# Identifying a crystal with a chosen maximum zone-centre phonon frequency without LO shift among crystals of space group Pca2_1

Which of 12 crystals of space group Pca2_1 has a maximum zone-centre phonon frequency without LO shift of 646.67 cm⁻¹, within 20.00 cm⁻¹? We calculate the maximum zone-centre phonon frequency without LO shift one candidate at a time with MACE-MPA-0 in MACE. Known values of mean atomic mass for the candidates are as follows.

```
candidate  mean atomic mass (u)
LiGeNO                       27
NiAsP                        55
HfO2                         70
TiS2                         37
ZnAlNO                       31
CdSnO3                       56
TiNbO4                       34
PdPtTe4                     135
LiSnNO                       39
CuSnO3                       46
HfS2                         81
ZrS2                         52
```

Prior data on crystals of space group Pca2_1 link a higher mean atomic mass with a lower maximum zone-centre phonon frequency without LO shift in most cases. This relation directs the search. The first candidate is ZnAlNO, with a maximum zone-centre phonon frequency without LO shift of 718.54 cm⁻¹. Since the value lies above the target, we choose LiSnNO, a crystal with a higher mean atomic mass (39 u). It returns 648.74 cm⁻¹. After two runs, this crystal is identified as the one sought.